### Search over biaxial strain in the (010) plane for a target density of states near the Fermi level of TiNi (P2_1/m)

Target: density of states near the Fermi level of TiNi (P2_1/m) equal to 0.620 states/eV per atom, within 0.007 states/eV per atom. The biaxial strain in the (010) plane needed is found from r2SCAN calculations in the unnamed code. The available settings are limited to -4.5, -3, -1.5 and 0 %.

The first run is made at 0 %. Result: 0.488 states/eV per atom. Since the first run, at the outermost setting, came out too low, the search is confined to the settings on one side of it. The next run, at -1.5 %, gave 0.489 states/eV per atom. The value moved toward the target without reaching it. At -4.5 %, further along, 0.625 states/eV per atom is obtained. This is within the tolerance, and the search ends. For exactly 0.620 states/eV per atom, interpolation between runs gives about -4.39 %.